The question is which share of Sc replaced by Al gives Sc3InN4 (Pmmm) a volume per atom of 10.33 Å³, with a tolerance of 0.10 Å³. Runs with MACE-MPA-0+D3(BJ) in MACE settle it. The calculations cover only the settings 0, 33.3, 66.7 and 100 %.

At 0 %, the starting point, the calculation yields 11.50 Å³.

An extreme setting starts the search, and its result exceeds the target. This leaves candidates on one side only. Among them, 33.3 % comes next and gives 10.95 Å³.

A straight line through the last two runs reaches the target at about 71 %. The nearest available setting is 66.7 %, and it gives 10.34 Å³.

Here the result reaches the target of 10.33 Å³ within the tolerance, and the search ends.